## On the strain along [0001] under uniaxial stress required for a prescribed volume per atom of Al5GaN6 (P3m1)

For Al5GaN6 (P3m1), the strain along [0001] under uniaxial stress is sought at which the volume per atom comes to 10.78 Å³, with a tolerance of 0.01 Å³. The runs are PET-OMAD-S calculations performed in UPET 0.3.1. Runs can be performed at -1.2, 0, +1.2 and +2.4 % and at no other settings.

A first calculation at +1.2 % gives 10.70 Å³.

The current value is too low. It is known that stretching a crystal usually gives it more volume. The search therefore moves to +2.4 %, which yields 10.78 Å³. The target, 10.78 Å³, is thus reached within the tolerance after two runs.